Among 11 crystals of space group R-3m that contain selenium, a crystal is sought whose Debye temperature is 193.56 K, to within 4.00 K. For this purpose the Debye temperature is calculated candidate by candidate with PET-OMat-S using UPET.

The following table gives the mean atomic mass of the candidates, which is available before any calculation is made.

| candidate | mean atomic mass (u) |
|---|---|
| Li2Cr3SeO8 | 26.92 |
| SrSnSe2 | 91.07 |
| Sn2TeSe | 111.00 |
| Hg2SeS | 128.05 |
| LiAsSe2 | 59.95 |
| PtSn3Se8 | 98.58 |
| LiVSe2 | 53.96 |
| Pb8Te4SeS3 | 146.45 |
| K4SeS | 44.57 |
| CdPb3Se2S2 | 119.51 |
| Y4Se3 | 84.65 |

In earlier results for crystals of space group R-3m that contain selenium, the Debye temperature mostly falls as the mean atomic mass rises, a higher mean atomic mass going with a lower Debye temperature. This trend guides the selection.

As the first candidate, Sn2TeSe is taken. Its Debye temperature comes out as 185.69 K.

To raise the result, a crystal with a lower mean atomic mass is required, and PtSn3Se8, with 98.58 u, is selected. It gives 193.39 K.

Since this value lies within the tolerance, the crystal is identified as the one that was sought, two runs having been made in all.